This entry records the search for a crystal, among 10 crystals that contain germanium, with a maximum atomic spin moment of 1.193 μB, within 0.100 μB. The maximum atomic spin moment is calculated with PBE in VASP, one candidate at a time. Earlier calculations provide the mean nearest-neighbour distance for every candidate, as given in the following table.

| candidate | structure | mean nearest-neighbour distance (Å) |
|---|---|---|
| YMn6Ge4Sn2 | P-6m2 | 2.654 |
| YMn6Ge6 | P6/mmm | 2.548 |
| NdSiGe | Imma | 2.664 |
| Cr2GeC | P6_3/mmc | 2.136 |
| Fe6Si3Ge2Sn | P3m1 | 2.409 |
| Mn2CdFe4Ge | R-3m | 2.461 |
| Mn6AlGe | P4/mmm | 2.529 |
| LaMn2Ge2C | P4/mmm | 2.293 |
| Co2Ni2SiGe | P3m1 | 2.346 |
| FeCu2GeS4 | I-42m | 2.298 |

Previous results for crystals that contain germanium suggest that the maximum atomic spin moment is mostly larger when the mean nearest-neighbour distance is larger, and the candidates are chosen accordingly.

The initial calculation, for Co2Ni2SiGe, returns 0.250 μB. With the value too low, Mn2CdFe4Ge is chosen next for its larger mean nearest-neighbour distance of 2.461 Å. The calculation returns 1.996 μB. A straight line through the last two results puts the target at a mean nearest-neighbour distance of about 2.408 Å. Among the remaining candidates, Fe6Si3Ge2Sn comes nearest, with 2.409 Å, and it gives 1.251 μB. This lies within the tolerance around the target of 1.193 μB, so this crystal is the one sought. The search required three runs.